The aim is to find the pressure that brings the lattice parameter c of GaIn3Se3S (P3m1) to 15.1904 Å, to within 0.0500 Å. Each run is a calculation with PBEsol+D3 in SIESTA 5.4.2. Calculations are available only at 0, 2, 4 and 8 GPa.

The calculation at 0 GPa, the first in the series, gives 16.0696 Å. The value found up to this point is too high. Pressure usually shortens the lattice parameters, so the search moves to 2 GPa, where the result is 15.6659 Å. Drawing a straight line through the last two results puts the target near 4.4 GPa. The run is made at 4 GPa, the nearest available setting, and gives 15.4338 Å. A linear estimate from the two latest runs gives about 6.1 GPa. Running at 8 GPa, the closest available setting, yields 15.1660 Å. That is within the tolerance: 8 GPa gives 15.1660 Å. In all, four runs were needed.

The runs are listed here in the order in which they were made.

| pressure (GPa) | c (Å) |
|---|---|
| 0 | 16.0696 |
| 2 | 15.6659 |
| 4 | 15.4338 |
| 8 | 15.1660 |